Finding a crystal with a chosen density of states near the Fermi level among crystals that contain titanium

In this example we had 17 crystals that contain titanium and wanted to find one with a density of states near the Fermi level of 0.893 states/eV per atom, within 0.040 states/eV per atom. We calculated the density of states near the Fermi level with PBEsol in Quantum ESPRESSO, one candidate at a time.

Before starting, we collected the mean nearest-neighbour distance of every candidate from earlier calculations, as shown in the following table.

```
candidate,structure,mean nearest-neighbour distance (Å)
TiWGe,P-62m,2.5833
HfTi2MoN4,P4/mmm,2.1058
Ti3Cu5Mo2,P3m1,2.6063
TiTaAl2,I4/mmm,2.7987
Ti2CuAg,P4/mmm,2.6795
Ti2WCN2,P3m1,2.1120
Ti2NbN3,I4/mmm,2.0921
TiTa,Cmmm,2.8072
Ti4CN3,Pmmm,2.1060
TiTaC2,I4_1/amd,2.1727
TiVSi2,Immm,2.5154
ZrTiSe4,I-4m2,2.5568
Zr2TiIn,P4/mmm,3.0061
TiW2CN2,P-6m2,2.1549
Ti2ZnCuSi4,P-4m2,2.5170
Hf2TiTaSi4,Pmmm,2.6167
TiTaSiGe,Pmm2,2.5782
```

We used a trend seen in earlier results for crystals that contain titanium: those with a larger mean nearest-neighbour distance mostly had a higher density of states near the Fermi level. This guided which candidate we picked.

The search started with TiTaAl2. The calculation gave 0.617 states/eV per atom. The last value was too low, so we looked for a larger mean nearest-neighbour distance. With 3.0061 Å, Zr2TiIn fit, and it gave 0.932 states/eV per atom. Its result fell within the tolerance of the target, and we ended the search after two runs.